Searching among films that contain oxygen for a chosen ionisation energy

The question here is which of 10 films that contain oxygen has an ionisation energy of 5.71 eV, to within 0.20 eV. I calculated the ionisation energy of the candidates one after another with r2SCAN, using VASP.

Table 1 lists the mean nearest-neighbour distance of each candidate, taken from earlier calculations.

| candidate | crystal structure | film | mean nearest-neighbour distance (Å) |
|---|---|---|---|
| LaCuSeO(100) | P4/nmm | 8.0 Å | 2.34 |
| La2O3(0001) | P-3m1 | 6.2 Å | 2.42 |
| HfSnO4(110) | I4_1md | 9.7 Å | 2.01 |
| ScAl2GaO6(10-10) | P-3m1 | 5.4 Å | 1.85 |
| Bi2O3(010) | P2_1/c | 8.1 Å | 2.11 |
| LiTaO2(11-20) | P6_3/mmc | 5.8 Å | 1.96 |
| SnSiO4(100) | P-42_1m | 4.5 Å | 1.68 |
| AlAgO2(010) | Pna2_1 | 10.3 Å | 1.87 |
| NaNiO2(100) | C2/m | 5.0 Å | 1.92 |
| LiInSi2O6(001) | C2/c | 10.1 Å | 1.68 |

For films that contain oxygen, previous results indicate that the ionisation energy is mostly lower when the mean nearest-neighbour distance is larger. This guided my selection.

I started the search with SnSiO4(100), whose ionisation energy came out as 8.34 eV.

With the result too high, I selected HfSnO4(110), which has a larger mean nearest-neighbour distance of 2.01 Å. It yielded 8.15 eV.

The result lies above the target, which calls for a larger mean nearest-neighbour distance. I took La2O3(0001), at 2.42 Å, and its calculation gave 5.80 eV.

This agrees with 5.71 eV within the tolerance, so no further candidates needed to be examined.